### SiGePbC (R3m): pressure required for a given mean nearest-neighbour distance

We look for the pressure at which SiGePbC (R3m) has a mean nearest-neighbour distance of 2.1053 Å, within 0.0050 Å. The runs use PBEsol in Quantum ESPRESSO. The set of settings for which results can be obtained is limited to 0, 4, 8 and 16 GPa.

At 8 GPa, the first run yields 2.1451 Å. The last result is too high, and pressure usually brings the atoms closer together. Accordingly, 16 GPa is tried next. It yields 2.1042 Å. With 2.1042 Å at 16 GPa, the condition is fulfilled after two runs. The interpolated setting for exactly 2.1053 Å is about 15.78 GPa.